For Li2O (antifluorite), find the pressure at which the density comes to 2.296 g/cm³ within 0.010 g/cm³. Each run is a calculation with r2SCAN in VASP. Only the following settings are available: 0, 4, 8, 12 and 16 GPa.

At 0 GPa, the first run gives 2.076 g/cm³.

So far the result is too low, and pressure raises the density. This points to 8 GPa as the next setting. It gives 2.231 g/cm³.

The straight line through the last two points meets the target near 11.4 GPa. Next, then, is 12 GPa, with 2.299 g/cm³.

This is within the tolerance, so the search ends here.